A worked example: share of Nb replaced by Ta and the volume per atom of Nb (bcc)

Here we search for one setting. What share of Nb replaced by Ta brings the volume per atom of Nb (bcc) to 18.21 Å³? We accept any result within 0.01 Å³. The runs use VASP with PBE. Runs are possible at 0, 25, 50, 75 and 100 %, and at no other setting.

Our starting point is 50 %. There the value is 18.18 Å³. That is too low. One run does not tell us which way to go. So we make a second run, at 75 %. It gives 18.22 Å³. This is within the tolerance, and the search ends. In total we made two runs.